We determine the strain along [1-100] under uniaxial stress at which the volume per atom of MnSnO3 (R-3) reaches 12.197 Å³ to within 0.005 Å³, using rigid-ion Morse calculations in LAMMPS. Runs are available exclusively at -0.75, 0, +0.75 and +1.5 %, and no intermediate settings were examined.

The first calculation, at 0 %, gives 12.161 Å³. The present value is too low. Because stretching a crystal usually gives it more volume, the appropriate next setting is +1.5 %, and this yields 12.234 Å³. A linear estimate based on the last two runs places the target near +0.74 %. The closest setting available is +0.75 %, which yields 12.198 Å³. As this matches 12.197 Å³ within the tolerance, the procedure is complete after three runs.

The table below collects every run reported here, in the sequence in which it was performed.

| strain (%) | volume per atom (Å³) |
|---|---|
| 0 | 12.161 |
| 1.5 | 12.234 |
| 0.75 | 12.198 |